**Which of the crystals that contain magnesium has the wanted minimum direct gap**

The task is to find, among 13 crystals that contain magnesium, a crystal with a minimum direct gap of 1.787 eV. The tolerance is 0.200 eV. The calculations use r2SCAN in GPAW, one candidate at a time. Before these calculations, the structures were relaxed with another method. That method was PBE. The following table gives one known value per candidate, the mean atomic mass.

```
candidate  structure  mean atomic mass (u)
MgV2SnO8        Amm2                    31
MgF2            Imma                    21
MgSiAs2        I-42d                    51
Mg2ZnCdS4       P4mm                    44
MgZnS2          P3m1                    38
MgZnO2          R-3m                    30
MgSiSb2       Pna2_1                    74
MgZnF4          Cmmm                    28
MgTe        wurtzite                    76
MgTe          P6_422                    76
MgZn2CdO4       P3m1                    41
MgZnTe2         P3m1                    86
Mg2ScTaO6       Pmm2                    37
```

Earlier results for crystals that contain magnesium help here. In them, mean atomic mass and minimum direct gap mostly move in opposite directions. The choice of candidate follows from this.

1. The search begins with MgZnS2, which gives 2.944 eV.
2. Since the result is too high, the next candidate has a higher mean atomic mass. It is Mg2ZnCdS4, whose mean atomic mass is 44 u. The calculation gives 1.841 eV.

The result lies within the tolerance. So this is the crystal sought.